**Biaxial strain in the (010) plane and the in-plane stress of SiGe7 (Cm)**

PET-OMAD-S calculations in UPET locate the biaxial strain in the (010) plane that gives SiGe7 (Cm) an in-plane stress of -1.326 GPa, within 0.300 GPa. The setup permits calculations at -2, -1, +1 and +2 % and at no other settings.

A first calculation at +1 % returns 1.424 GPa. The current result is too high, and more stretching needs more tensile stress. The search therefore tries -1 % next and obtains -1.477 GPa. This is close enough to -1.326 GPa to meet the tolerance, so no further runs follow. Exactly -1.326 GPa falls at approximately -0.90 % when we interpolate between runs.